Here it is shown how the pressure can be found at which the change in volume per atom of YScTi2O6 (P3m1) equals −1.14 % to within 0.10 %. Each run is a calculation with SevenNet-0 in SevenNet 0.13.0. It should be kept in mind that runs are possible at 1.5, 3, 4.5 and 6 GPa and at no other settings.

The search is started at 3 GPa, where −2.06 % is obtained. Here the result lies too low. To find out which way to go, a second run is needed, and it is made at 6 GPa. A value of −3.84 % is obtained. The next setting is found with a straight line through the last two runs, which meets the target at about 1.4 GPa. At 1.5 GPa, the nearest setting available, a value of −1.08 % is obtained. The target is therefore met within the tolerance, and the search ends here after three runs.

The table below summarises the runs described above, listed in the order in which they were performed.

| pressure (GPa) | change in volume (%) |
|---|---|
| 3 | −2.06 |
| 6 | −3.84 |
| 1.5 | −1.08 |